Goal: a mean nearest-neighbour distance of 2.1170 Å for BaCaTi2O6 (P4/mmm), within 0.0004 Å, set by strain along [110] under uniaxial stress. All runs are PBE calculations in VASP. Runs are possible only at -1.6, -0.8, 0, +0.8 and +1.6 %.

The first run, at 0 %, gives 2.1208 Å. The current value is too high, and stretching a crystal usually moves its atoms apart. The search therefore moves to −1.6 %. The result there is 2.1140 Å.

A linear estimate from the last two runs puts the target at about −0.89 %. The run at −0.8 %, the closest setting, gives 2.1173 Å. The target is met within the tolerance, which ends the search.